Tuning the volume per atom of NbW2Mo3 (Cmm2) by varying the biaxial strain in the (010) plane

A value of the biaxial strain in the (010) plane is looked for at which the volume per atom of NbW2Mo3 (Cmm2) lies within 0.1 Å³ of 16.0 Å³. The calculations are done in VASP 6.6.1 with PBE. Runs are restricted to a fixed set of settings, namely -3, -1.5, 0, +1.5 and +3 %.

First, the calculation is run at 0 %, giving 16.3 Å³. A value that is too high has been obtained. As stretching a crystal usually gives it more volume, the next run is made at −1.5 %. This run yields 16.0 Å³. The target is therefore met within the tolerance, and the search ends here after two runs.